The target is a mean nearest-neighbour distance of 2.576 Å for TaMoSe4 (single layer), within 0.001 Å. The setting to vary is the strain along the line at right angles to a shortest lattice vector under uniaxial stress. Each run uses PBE in the unnamed code. We can run the calculation at -3, -1.5, 0, +1.5 and +3 %, and at no other setting.

The search begins at -3 %. This gives 2.557 Å.

The value so far is too low. We know that stretching a crystal usually moves its atoms apart. The next setting is therefore -1.5 %. It gives 2.564 Å.

A straight line through the last two runs reaches the target at about +1.1 %. The nearest available setting is +1.5 %. It gives 2.572 Å.

From the last two runs, a straight line gives about +3.0 %. We take +3 %, the nearest setting. It returns 2.576 Å.

The target of 2.576 Å is met within the tolerance. The search stops here.